**Searching crystals of space group Imm2 for a target bulk modulus**

The question is which of the 14 crystals of space group Imm2 reaches a bulk modulus of 62 GPa within 6 GPa. Each candidate gets its own calculation with SevenNet-0+D3(BJ) in SevenNet. The candidates and their volumes per atom from earlier calculations are listed in the table.

| candidate | volume per atom (Å³) |
|---|---|
| GaIn6As6P | 27.11 |
| Mg2HgSeS2 | 24.55 |
| Mg5SeS4 | 22.92 |
| Zn5SeS4 | 20.11 |
| TaNbN2 | 10.80 |
| BaSrCuO3 | 15.87 |
| Cd2HgSeS2 | 26.64 |
| Mo2TeS3 | 19.46 |
| TaNbP2 | 15.57 |
| Zr2SiSnO8 | 11.57 |
| Al2InAs3 | 24.48 |
| Hf2SiSnO8 | 11.31 |
| Al2Ga2InP5 | 21.14 |
| Hf2SiGeO8 | 10.64 |

The candidates are crystals of space group Imm2. In earlier results for such crystals, a larger volume per atom mostly went with a lower bulk modulus. This rule guides the search.

TaNbN2 goes first and gives 340 GPa. Since this exceeds the target, the search moves to a larger volume per atom. GaIn6As6P has 27.11 Å³ and gives 53 GPa. Joining the last two results with a straight line gives a target volume per atom of about 26.60 Å³. Next is Cd2HgSeS2, the closest left at 26.64 Å³. It gives 54 GPa. The result is below the target, so a crystal with a smaller volume per atom comes next. This is Al2InAs3, with 24.48 Å³. Its result is 63 GPa. This is the crystal that was sought. The search ends.